Thickness of a hydrogen-capped film with (110) faces and the minimum direct gap of SiGe (zinc blende)

The aim is to find the thickness of a hydrogen-capped film with (110) faces at which SiGe (zinc blende) has a minimum direct gap of 1.14 eV within 0.05 eV, using LDA calculations in GPAW 26.7.0. Lattice parameters and atomic positions were fixed at the values from a PBE relaxation. Runs are available only at 4, 5.9, 7.9 and 9.9 Å.

Run 1 at 4 Å: 2.17 eV. With the first run at an end of the range and its result too high, the remaining candidates lie on one side. 7.9 Å is run next and gives 1.27 eV. The step helped but did not suffice. At 9.9 Å, further along, the result is 1.12 eV. The result matches the target of 1.14 eV within the tolerance, so the search stops after three runs.